Goal: among 10 crystals of two elements, one with a mean nearest-neighbour distance of 1.969 Å, within 0.020 Å. The mean nearest-neighbour distance is calculated per candidate with PBEsol+D3(BJ)-ATM in the unnamed plane-wave code. For guidance we use the mean atomic mass, which is known for all candidates:

| candidate | mean atomic mass (u) |
|---|---|
| BeS (zinc blende) | 20.5 |
| MgF2 (rutile) | 20.8 |
| SiGe3 (R3m) | 61.5 |
| MgS (rock salt) | 28.2 |
| TaS2 (Pa-3) | 81.7 |
| TaS2 (rutile) | 81.7 |
| TaS2 (P6_3/mmc) | 81.7 |
| NbSe2 (P6_3/mmc) | 83.6 |
| MoSe2 (P6_3/mmc) | 84.6 |
| Rh3Ru (Cu3Au type) | 102.5 |

Earlier results for crystals of two elements suggest a rule. Those with a higher mean atomic mass mostly show a larger mean nearest-neighbour distance, and this steers the choice. Starting with NbSe2, we get 2.571 Å. We need a lower value and therefore a lower mean atomic mass. The next candidate, MgF2 (20.8 u), yields 1.978 Å. This is the crystal the search was looking for.